**Which of the crystals of four elements has the wanted maximum zone-centre phonon frequency without LO shift**

Here 14 crystals of four elements are searched for a maximum zone-centre phonon frequency without LO shift of 713.88 cm⁻¹, within 20.00 cm⁻¹. PET-OMAD-S runs in UPET take them one after another.

Earlier calculations give the mean nearest-neighbour distance of each candidate:

| candidate | structure | mean nearest-neighbour distance (Å) |
|---|---|---|
| Zn2Pb2Te3S | Pm | 2.6377 |
| Ga3InSbP3 | Pmm2 | 2.4238 |
| AlIn2SbAs2 | Imm2 | 2.5975 |
| Ga4InSb3As2 | R3m | 2.5691 |
| Zr2Nb3CN4 | Immm | 2.1972 |
| AlGaInN3 | P3m1 | 1.9501 |
| Zn3Hg2SeS4 | Imm2 | 2.3849 |
| HfTiVN3 | P3m1 | 2.1139 |
| AlInAs2N4 | P3m1 | 2.0038 |
| TiTaSiC | R3m | 2.2716 |
| HfTi2Mo3N6 | P3m1 | 2.1512 |
| ZnSnPbS3 | I4mm | 2.4583 |
| Ga3SbAsP | Imm2 | 2.4532 |
| YAlInP3 | I4mm | 2.5751 |

Among crystals of four elements, those with a larger mean nearest-neighbour distance mostly have a lower maximum zone-centre phonon frequency without LO shift, according to earlier results. The choice follows that. A first run on ZnSnPbS3 returns a maximum zone-centre phonon frequency without LO shift of 321.98 cm⁻¹. The last result is below the target, so the search moves to a smaller mean nearest-neighbour distance. AlInAs2N4, with 2.0038 Å, gives 684.54 cm⁻¹. A straight line through the last two results puts the target at a mean nearest-neighbour distance of about 1.9670 Å. Closest among those left is AlGaInN3 (1.9501 Å), which gives 750.31 cm⁻¹. In total, three runs were made. Following the rule that guided the search, the results point to a mean nearest-neighbour distance between 1.9501 Å and 2.0038 Å. No untried candidate has a mean nearest-neighbour distance there. The closest one was AlInAs2N4, at 684.54 cm⁻¹. This ends the search without a match.